Among 10 crystals of space group P6_3/mmc, one is sought whose elastic constant C44 equals 21.6 GPa within 5.0 GPa. The candidates are calculated one after the other with PBEsol in the unnamed plane-wave code.

For each candidate, the mean nearest-neighbour distance has already been calculated. The values are as follows.

| candidate | mean nearest-neighbour distance (Å) |
|---|---|
| Y | 3.503 |
| GaInSe3 | 2.580 |
| Ge | 2.453 |
| CeNiAs | 2.571 |
| Hf2AsP | 2.588 |
| Al3Rh | 2.495 |
| Hf2AlN | 2.399 |
| Hf2GaC | 2.417 |
| MoB2 | 1.930 |
| Zr2AlC | 2.467 |

The choice is guided by earlier results for crystals of space group P6_3/mmc: where the mean nearest-neighbour distance is larger, the elastic constant C44 mostly takes a smaller value. The search begins with Ge. Its elastic constant C44 is calculated to be 37.5 GPa. The value is too high. Taking CeNiAs next, whose mean nearest-neighbour distance is 2.571 Å and thus larger, gives 59.2 GPa. The result for CeNiAs moved away from the target, contrary to the rule of thumb. The mean nearest-neighbour distance is therefore not all that determines the result. The search continues. As the value exceeds the target, the next candidate should have a larger mean nearest-neighbour distance. This is Hf2AsP, at 2.588 Å, which gives 140.2 GPa. The rule of thumb fails for Hf2AsP, whose result moved away from the target. The mean nearest-neighbour distance is thus not decisive on its own, and further candidates are calculated. To lower the result, the search moves to a larger mean nearest-neighbour distance: Y, with 3.503 Å, gives 23.8 GPa. As this agrees with the target value of 21.6 GPa within the tolerance, this crystal is the one sought.